**Searching among crystals that contain tin for a given density**

The question was which of 12 crystals that contain tin would reach a density of 3.25 g/cm³, to within 0.10 g/cm³. To answer it, the density was calculated for one candidate after another with PBE+D3(BJ), using VASP.

The table below gives the mean atomic mass of every candidate, which was known before the search.

```json
[
  {"candidate": "SnTeS (Pm)", "mean atomic mass (u)": 93},
  {"candidate": "NbSnTe4 (P-3m1)", "mean atomic mass (u)": 120},
  {"candidate": "SnSeS (R3m)", "mean atomic mass (u)": 77},
  {"candidate": "SnBi2S6 (R3)", "mean atomic mass (u)": 81},
  {"candidate": "Re3SnSe4S4 (Pmm2)", "mean atomic mass (u)": 93},
  {"candidate": "SnCl4 (P2/c)", "mean atomic mass (u)": 52},
  {"candidate": "ZrSnTe2Se2 (P2/m)", "mean atomic mass (u)": 104},
  {"candidate": "SnPbSbP (R3m)", "mean atomic mass (u)": 120},
  {"candidate": "HfSnTe3S (Pm)", "mean atomic mass (u)": 119},
  {"candidate": "SnTeS (P3m1)", "mean atomic mass (u)": 93},
  {"candidate": "GeSn3SeS7 (P3m1)", "mean atomic mass (u)": 61},
  {"candidate": "Zr2Sn3Se10 (C2/m)", "mean atomic mass (u)": 89}
]
```

Since earlier results for crystals that contain tin mostly paired a higher mean atomic mass with a higher density, this was used to decide which candidate to try.

The first calculation was for SnBi2S6, and the result was 5.33 g/cm³. Because the result was too high, the search turned to a lower mean atomic mass. SnCl4, with a mean atomic mass of 52 u, gave 3.18 g/cm³. This was the crystal that was being looked for, so the search ended.